We have 10 films with (100) faces. We want one with an ionisation energy of 6.033 eV, give or take 0.050 eV. Each candidate is calculated in turn with PBEsol in VASP 6.6.1.

Earlier calculations give the band gap of each candidate. The table lists these values.

| candidate | crystal structure | film | band gap (eV) |
|---|---|---|---|
| Te8Se(100) | C2 | 7.4 Å | 0.763 |
| BaZrS3(100) | Pnma | 7.1 Å | 1.572 |
| CuAgO(100) | P4_322 | 4.4 Å | 0.243 |
| AlIn2N3(100) | Cmc2_1 | 5.1 Å | 0.388 |
| AlGa4As3P2(100) | I-4m2 | 7.9 Å | 0.986 |
| CdHgS2(100) | Pca2_1 | 10.8 Å | 0.949 |
| HfMoO5(100) | Pmn2_1 | 7.7 Å | 2.085 |
| Si3Sn(100) | Pmma | 7.9 Å, H-capped | 0.857 |
| Cd4HgTe5(100) | I-4 | 10.3 Å | 0.984 |
| ZnNiAs2Te2(100) | Pmn2_1 | 4.3 Å | 0.585 |

Earlier results on films with (100) faces help here. Where the band gap is larger, the ionisation energy is mostly higher. The next candidate is chosen on this basis.

We start with CuAgO(100). The result is 5.346 eV.

We are below the target. We pick a crystal with a larger band gap. That is Te8Se(100), with 0.763 eV, and it gives 4.851 eV.

Te8Se(100) did not behave as the rule of thumb predicts. Its result is further from the target. The band gap is only part of the picture. We are below the target. We pick a crystal with a larger band gap. That is BaZrS3(100), with 1.572 eV, and it gives 6.035 eV.

That crystal meets the target of 6.033 eV. The search ends after three runs.